# Selection of crystals that contain tantalum by density

Which of 12 crystals that contain tantalum has a density of 20.26 g/cm³, within 0.40 g/cm³? The density is calculated for one candidate at a time with BLYP in SIESTA.

The mean atomic mass is available for all candidates before the search. The list follows.

```json
[
  {"candidate": "TaNbO5", "structure": "Pm", "mean atomic mass (u)": 50.6},
  {"candidate": "TaIr3", "structure": "Cu3Au type", "mean atomic mass (u)": 189.4},
  {"candidate": "TaNb4VN6", "structure": "P-6", "mean atomic mass (u)": 57.3},
  {"candidate": "TaAgO3", "structure": "cubic perovskite", "mean atomic mass (u)": 67.4},
  {"candidate": "LiTaO3", "structure": "P4/mbm", "mean atomic mass (u)": 47.2},
  {"candidate": "Ta3Ga", "structure": "Pm-3n", "mean atomic mass (u)": 153.1},
  {"candidate": "Ta2O5", "structure": "C2/c", "mean atomic mass (u)": 63.1},
  {"candidate": "Ta2Pt", "structure": "I4/mcm", "mean atomic mass (u)": 185.7},
  {"candidate": "NaTaO3", "structure": "P4/mbm", "mean atomic mass (u)": 50.4},
  {"candidate": "TaAl3", "structure": "Imm2", "mean atomic mass (u)": 65.5},
  {"candidate": "TaC", "structure": "rock salt", "mean atomic mass (u)": 96.5},
  {"candidate": "Ti3Ta2Ru5", "structure": "P2/m", "mean atomic mass (u)": 101.1}
]
```

For crystals that contain tantalum, the mean atomic mass and the density mostly rise together. Earlier results show this. The choice of the next candidate follows it.

Starting with TaC gives 13.81 g/cm³. Too low. Ta2Pt is chosen next for its higher mean atomic mass of 185.7 u. The result is 16.71 g/cm³. The value falls short. Moving to a higher mean atomic mass, the next candidate is TaIr3 (189.4 u). It gives 20.02 g/cm³. This crystal is the match. The search took three runs.